At which biaxial strain in the (010) plane does the band gap of Zn6Cd2SeS7 (Cm) reach 1.25 eV, within 0.02 eV? Calculations with PBEsol in Quantum ESPRESSO are used to find out. Calculations are available only at -0.75, 0, +0.75 and +1.5 %.

The search begins at 0 %, which gives 1.39 eV. Since the value is too high and one run cannot indicate the direction, +1.5 % is tried next and gives 1.22 eV. The target is bracketed by the runs at 0 % and +1.5 %. The run at +0.75 %, which lies between them, gives 1.31 eV. The target of 1.25 eV falls between the results of the neighbouring settings +0.75 % and +1.5 %. Both results lie outside the tolerance, so no setting is found. Of the two, +1.5 % comes closest, with 1.22 eV. Interpolating linearly gives about +1.25 %.